At which pressure does the shortest interatomic distance of AgBr (rock salt) come to 2.865 Å, within 0.010 Å? Calculations with PBE in the unnamed plane-wave code answer this. Calculations can be carried out for -2, -1, 0, 0.7, 1.5, 3, 5, 7.5 and 10 GPa only, and at no other setting.

The search starts at 7.5 GPa, which gives 2.792 Å. Pressure usually brings the atoms closer together. With the value too low, this points to 3 GPa as the next setting. Result: 2.858 Å. The result meets the target of 2.865 Å within tolerance. The search ends after two runs.